## Adjusting the band gap of FeF2 (rutile) by biaxial strain in the (001) plane

For FeF2 (rutile), the task is to locate the biaxial strain in the (001) plane that gives a band gap of 1.223 eV, with a tolerance of 0.008 eV. The runs are done with rSCAN in Quantum ESPRESSO 7.5. The crystal structures used here had been relaxed beforehand with r2SCAN. Runs exist for -1, 0, +1 and +2 % and for no other settings, so the question has to be answered on this grid.

Our first run is at +2 %. It gives 1.055 eV. Since the first run, made at the end of the range, gave a value that was too low, every setting that could raise it lies on the same side. We take +1 % next and find 1.116 eV.

From a straight line through the two latest points, the target should lie near -0.8 %. The closest setting available, -1 %, yields 1.219 eV. The result therefore meets the target of 1.223 eV within the tolerance, and we end the search.